### Targeting a given effective electron mass within crystals that contain phosphorus

Calculations with PBEsol in VASP were performed for one candidate at a time, to identify which of 9 crystals that contain phosphorus has an effective electron mass of 0.30 mₑ within 0.02 mₑ.

Values of the minimum direct gap from earlier calculations are collected below for all candidates.

| candidate | minimum direct gap (eV) |
|---|---|
| AlGa5In2P8 (P3m1) | 0.674 |
| Na2Mg2SbP (P4mm) | 0.821 |
| NaSrP (P4/nmm) | 0.297 |
| AlGaIn2As2P2 (Pmm2) | 0.648 |
| Al8Sb3AsP4 (R3m) | 0.487 |
| Li6PIO5 (F-43m) | 5.276 |
| B3AsP2 (Pmm2) | 1.147 |
| Al2AsPO8 (I-4) | 4.624 |
| ZnSiAsP (I2_12_12_1) | 1.095 |

Earlier results for crystals that contain phosphorus show that those with a larger minimum direct gap mostly have a larger effective electron mass. This trend guided the choice of candidates.

Starting with AlGa5In2P8, the effective electron mass comes out as 0.17 mₑ. To raise the result, a candidate with a larger minimum direct gap was selected: B3AsP2, with 1.147 eV. It gives 0.30 mₑ. With this result within the tolerance, the search is complete. It required two runs.